This section describes a search for the biaxial strain in the (001) plane that brings the in-plane stress of Mg3Zn2O5 (C2/m) to −2.236 GPa, with a tolerance of 0.500 GPa. All runs use PBE in VASP. Runs are restricted to the settings -1.6, -0.8, +0.8 and +1.6 %.

At +0.8 %, a value of 2.190 GPa is obtained in the first run. So far the result is too high. It is known that more stretching needs more tensile stress. The search is therefore moved to −0.8 %, and −2.406 GPa is obtained. With this result inside the tolerance, the search is complete after two runs.